Looking among 12 crystals that contain silver for a formation energy of 0.34 eV/atom within 0.05 eV/atom. Formation energy is calculated for one candidate at a time, with PET-MAD-S 1.6 in UPET. Each candidate with its known mean atomic mass:

```
candidate              mean atomic mass (u)
InAgSn (half-Heusler)                 113.8
MgAg4Sb2 (R-3m)                        99.9
Cs2KAgF6 (Fm-3m)                       52.7
Ga2AgAuS4 (P222_1)                     71.6
BeAgAs (P6_3/mmc)                      63.9
Al2CuAgTe4 (Aem2)                      92.0
Ag2Pb (antifluorite)                  141.0
Ag6SeC (P-6m2)                         92.3
Al5AgSe8 (F-43m)                       62.5
Cu5Ag3 (I4/mmm)                        80.2
AgPt3 (Cu3Au type)                    173.3
Ag2ClF (R-3m)                          67.5
```

Among crystals that contain silver, a higher mean atomic mass has mostly gone with a higher formation energy in earlier results. The choice follows this. BeAgAs first: 0.09 eV/atom. The value lies below the target, and a candidate with a higher mean atomic mass is taken: Ga2AgAuS4 (71.6 u), which gives −0.56 eV/atom. With Ga2AgAuS4 the result moved away from the target. So mean atomic mass is not all that counts, and the search continues. To raise the value, the next candidate is InAgSn, with a higher mean atomic mass of 113.8 u. Its result is 0.13 eV/atom. By a straight line through the last two points, the target lies near 126.6 u in mean atomic mass. Ag2Pb (141.0 u) is nearest and gives 0.33 eV/atom. This crystal lies within tolerance of the target, and the search is complete.